Runs with PBEsol in VASP are to find the strain along [100] under uniaxial stress at which the c-axis lattice thermal conductivity at 300 K of ZnBeS2 (P-4m2) is 25.3 W/(m K), within 0.1 W/(m K). Only -3.6, -2.4, -1.2 and 0 % are available as settings.

Start at 0 %, giving 23.1 W/(m K). Too low at the first run, which used the outermost setting. The next run therefore uses -2.4 % and gives 24.6 W/(m K). The last two points, joined by a straight line, give about -3.5 %. Closest available is -3.6 %, giving 25.3 W/(m K). The target of 25.3 W/(m K) is met within tolerance, so the search stops here.